Which of 13 crystals of space group R3m has a density of 5.642 g/cm³, within 0.200 g/cm³? We answer this by calculating candidates one by one with MACE-MPA-0 in MACE 0.3.16.

For each candidate, the mean atomic mass is known in advance, as listed here.

| candidate | mean atomic mass (u) |
|---|---|
| Mg2TeS | 52 |
| NaCu3SO | 44 |
| Hf2Ti2N3 | 71 |
| NaLiNb2O6 | 31 |
| Zr2CoAuSn2 | 113 |
| MgCdSeS | 62 |
| B7Sb3P4 | 40 |
| Mn2TeSe | 79 |
| ZnPbTeSe | 120 |
| AlGa7As6N2 | 62 |
| Al2AsP | 40 |
| LiInTe2 | 94 |
| InBSbAs | 81 |

Since earlier results for crystals of space group R3m show that a higher mean atomic mass mostly goes with a higher density, this trend serves as a guide in the search. We begin with B7Sb3P4, which gives 4.582 g/cm³. Since the result is too low, we move to Mg2TeS, whose mean atomic mass of 52 u is higher. Its result is 3.012 g/cm³. Here the rule of thumb fails: Mg2TeS lies further from the target, which shows that the mean atomic mass is not the only factor. Since the result is too low, we move to InBSbAs, whose mean atomic mass of 81 u is higher. Its result is 5.601 g/cm³. This crystal is the one we were looking for, found after three runs.